This search concerns MnPdGe (P-62m) and its maximum atomic spin moment. The target is 3.18 μB, with a tolerance of 0.01 μB. The setting to vary is the share of Ge replaced by Si, and the runs use WC in FLEUR. The geometries come from an earlier relaxation with LDA, a separate method. The only settings that can be computed are 0, 33.3, 66.7 and 100 %.

The first run is at 0 %. It gives 3.32 μB.
With the starting setting at the edge of what is available and its result above the target, the search can only proceed in one direction. It moves to 33.3 %, where the calculation returns 3.24 μB.
Drawing a straight line through the last two results gives about 58 % for the target. The nearest setting available is 66.7 %. It yields 3.18 μB.
This is within the tolerance of the target. The search stops here.